Which biaxial strain in the (001) plane gives In4SbAs2P (Pm) the wanted in-plane stress

This exercise finds the biaxial strain in the (001) plane giving In4SbAs2P (Pm) an in-plane stress of −1.7 GPa, within 0.2 GPa. All runs are PBEsol calculations in VASP. Only the settings -1.5, -0.75, +0.75 and +1.5 % are available for runs.

The first run, at +1.5 %, gives 1.5 GPa. The value so far is too high. Since more stretching needs more tensile stress, the next run uses +0.75 %. It gives 0.8 GPa. A straight line through the last two points hits the target at about −1.93 %. At −1.5 %, the closest available, we obtain −1.7 GPa. The deviation from the target of −1.7 GPa is within the tolerance, so no further runs are needed.